We search for the strain along [010] under uniaxial stress that brings the minimum direct gap of W3MoSe4S4 (Pm) to 1.17 eV, with a tolerance of 0.01 eV. Each run uses PBE+D3(BJ) in VASP 6.6.1. Only the settings -1.5, -0.75, 0, +0.75 and +1.5 % are available for runs.

We start at 0 % and obtain 1.19 eV.

Too high, but a single point does not tell the direction. The second run, at -0.75 %, gives 1.17 eV.

The deviation from the target of 1.17 eV is within the tolerance, so no further runs are needed.